Which of the crystals of space group Pmc2_1 that contain germanium has the wanted minimum optical phonon frequency

Which of 11 crystals of space group Pmc2_1 that contain germanium has a minimum optical phonon frequency of 42.0 cm⁻¹, within 2.0 cm⁻¹? We calculate the minimum optical phonon frequency one candidate at a time with SevenNet-0 in SevenNet 0.13.0.

From earlier calculations we already know the bulk modulus of every candidate. The table collects these values.

\begin{tabular}{lr}
\hline
candidate & bulk modulus (GPa) \\
\hline
Ni4Si3Ge & 156.19 \\
PtRuSiGe & 101.65 \\
Co4Si3Ge & 175.75 \\
PdPtSiGe & 131.27 \\
NiPdSiGe & 151.31 \\
CoNiSiGe & 161.18 \\
Ni2SiGe & 148.39 \\
Ni3PtGe4 & 133.02 \\
Pd2SiGe & 122.89 \\
CoPtSiGe & 137.37 \\
Ir4Si3Ge & 131.45 \\
\hline
\end{tabular}

We let earlier results guide the choice: for crystals of space group Pmc2_1 that contain germanium, the minimum optical phonon frequency is mostly higher where the bulk modulus is higher.

We start with Ni3PtGe4, which gives 46.6 cm⁻¹.

Too high, so we turn to a lower bulk modulus and pick Ir4Si3Ge (131.45 GPa). The result is 41.6 cm⁻¹.

The result satisfies the target 42.0 cm⁻¹, so the search ends here. It takes two runs.